## Shear strain between [001] and [110] and the Fermi velocity of AlRu (CsCl type)

We search for the shear strain between [001] and [110] that brings the Fermi velocity of AlRu (CsCl type) to 7.097 ×10⁵ m/s within 0.006 ×10⁵ m/s, using HISS in the unnamed plane-wave code. The setup permits calculations at 0, +1.5, +3 and +4.5 % and at no other settings.

The search begins at 0 %, which gives 7.211 ×10⁵ m/s. The search opens at the extreme end of the range, and the result there is too high. That leaves settings on one side only. We run +3 % next and obtain 7.149 ×10⁵ m/s. A linear estimate from the last two results points to roughly +5.5 %, so the next run goes to +4.5 %, the closest available setting, and returns 7.100 ×10⁵ m/s. This is close enough to 7.097 ×10⁵ m/s to meet the tolerance, so no further runs follow.